Crystals that contain gallium screened for a target volume per atom

From a set of 12 crystals that contain gallium, a crystal with a volume per atom of 13.148 Å³ (tolerance 0.800 Å³) is sought. The calculations are carried out with optB88-vdW in CP2K 2026.2, for one candidate at a time. For all candidates, the mean atomic mass is available in advance, as shown below.

| candidate | mean atomic mass (u) |
|---|---|
| AlGa4N5 (R3m) | 38 |
| GaIn3As4 (P-43m) | 89 |
| GaInAsP (P3m1) | 73 |
| GaInAu2S4 (I-4) | 88 |
| Ga5As2PN2 (Cm) | 56 |
| GaBSb2 (P-4m2) | 81 |
| AlGaBi2 (I-42d) | 129 |
| Ga2PN (P3m1) | 46 |
| Y3Sc2GaN6 (Cm) | 43 |
| GaTe (R3m) | 99 |
| LaGa2 (Imma) | 93 |
| GaBN2 (P3m1) | 27 |

In earlier results for crystals that contain gallium, those with a higher mean atomic mass have, for the most part, a larger volume per atom. The selection of candidates takes this into account.

The search begins with GaIn3As4, for which the calculated volume per atom is 28.475 Å³. Too high, so GaBN2 is tried next, with a lower mean atomic mass of 27 u. Its result is 8.874 Å³. A linear estimate from the two most recent results places the target near a mean atomic mass of 41 u. The closest remaining candidate is Y3Sc2GaN6 (43 u), which yields 13.276 Å³. With this result inside the tolerance, the crystal sought has been found after three runs.